**Searching among crystals that contain oxygen for a chosen longitudinal speed of sound**

In this example we have 8 crystals that contain oxygen and want to find one whose longitudinal speed of sound is 6.952 km/s, within 0.080 km/s. The longitudinal speed of sound is calculated for one candidate at a time, using SevenNet-0 in SevenNet.

The table below gives the mean atomic mass of each candidate, a value we already know before the search begins.

```
candidate	structure	mean atomic mass (u)
ZrSeO	P4/nmm	62
GaCuSn2O6	R3	47
Zn2Al3GaO8	Cm	29
ZrHfGe2O8	Pm	45
NaPbO2	P4/mmm	66
TiVO4	Cmcm	27
Ta2VMoO8	Cm	53
TiMnO3	R-3	30
```

To choose among the candidates, we rely on earlier results for crystals that contain oxygen. In those, a higher mean atomic mass has mostly been accompanied by a lower longitudinal speed of sound. To get started, we calculate Ta2VMoO8 and obtain 5.421 km/s. Since the result is too low, the next candidate should have a lower mean atomic mass. Zn2Al3GaO8, at 29 u, gives 7.317 km/s. A linear estimate from the last two results gives a mean atomic mass of about 34 u. The closest remaining candidate is TiMnO3, at 30 u. The result is 6.920 km/s. Since this result falls within the tolerance, we have found the crystal that matches 6.952 km/s, after three runs.